At which share of Al replaced by Ga does the mean nearest-neighbour distance of AlAgTeSe (I2_12_12_1) reach 2.5467 Å, within 0.0010 Å? Calculations with PET-OMat-S+D3(BJ) in UPET answer this. We can run at 0, 25, 50, 75 and 100 %. No other settings are possible.

First run: at 25 %, the value is 2.5279 Å. This lies below the target. A second run at 0 % should show which way to go. It yields 2.5268 Å. That step was in the wrong direction. A run on the other side, at 75 %, gives 2.5372 Å. Not far enough yet. Continuing in the same direction to 100 % gives 2.5464 Å. The tolerance is met, so the search ends. It took four runs in total.